The pressure is varied for Sn2SeS3 (P3m1). The aim is a volume per atom of 22.421 Å³, with a tolerance of 0.060 Å³. The unnamed code computes each run with PBE+D3(BJ). We can run the calculation at 0, 0.5, 1 and 1.5 GPa, and at no other setting.

At 1 GPa, the first run yields 22.593 Å³. The value so far is too high. We know that pressure lowers the volume per atom. The next setting is therefore 1.5 GPa. It gives 22.307 Å³. No available setting meets the target of 22.421 Å³. It falls between the results for 1 GPa and 1.5 GPa. These two settings are neighbours. Neither is close enough. The nearer one is 1.5 GPa at 22.307 Å³. Linear interpolation puts the target near 1.30 GPa.